## Adjustment of the share of S replaced by Se for a chosen lattice parameter c of YS (rock salt)

I searched for the share of S replaced by Se at which the calculated lattice parameter c of YS (rock salt) equals 5.596 Å within 0.010 Å. All runs used PBEsol in VASP. I could run the calculations only at the following settings: 0, 33.3, 66.7 and 100 %.

The first run, at 100 %, gave 5.686 Å. Since the first result, taken at the outermost setting, was too high, only one direction was left to explore. The next run used 66.7 % and returned 5.601 Å. This is within the tolerance, so the search ended there after two runs.